We look for a crystal among 12 crystals of the WC type with a lattice parameter c of 4.1210 Å, to within 0.0900 Å. Each run covers one candidate, with PBE in VASP.

For guidance, the table gives the mean atomic mass of every candidate, already known.

\begin{tabular}{lr}
\hline
candidate & mean atomic mass (u) \\
\hline
GeTe & 100 \\
NbCu & 78 \\
TiAu & 122 \\
ScNb & 69 \\
SiC & 20 \\
TiSe & 63 \\
RuRe & 144 \\
CuRh & 83 \\
TiTa & 114 \\
GaN & 42 \\
LaTm & 154 \\
LiPd & 57 \\
\hline
\end{tabular}

For crystals of the WC type, earlier results link a higher mean atomic mass mostly to a larger lattice parameter c. The next candidate is chosen accordingly. Run 1, ScNb: 5.0534 Å. Too high. We move to a lower mean atomic mass and take SiC (20 u), which gives 2.5754 Å. A linear estimate from the last two results places the target near a mean atomic mass of 51 u. The closest remaining candidate is LiPd, at 57 u, which gives 4.1576 Å. This crystal is therefore the one looked for. Search complete after three runs.